### Finding the isotropic strain that gives SnTe (rock salt) the shortest interatomic distance we want

So, for SnTe (rock salt): which isotropic strain brings its shortest interatomic distance to 3.190 Å, to within 0.002 Å? We'll work it out with r2SCAN, using the unnamed plane-wave code. The runs are limited to -2.89, 0, +0.17, +1.72 and +5.32 %, with nothing in between.

At +1.72 %, the result is 3.240 Å. We know that stretching the lattice lengthens the bonds. With the current value too high, the sensible next step is +0.17 %, and that gives 3.191 Å. So +0.17 % is the answer, with 3.191 Å. That took two runs.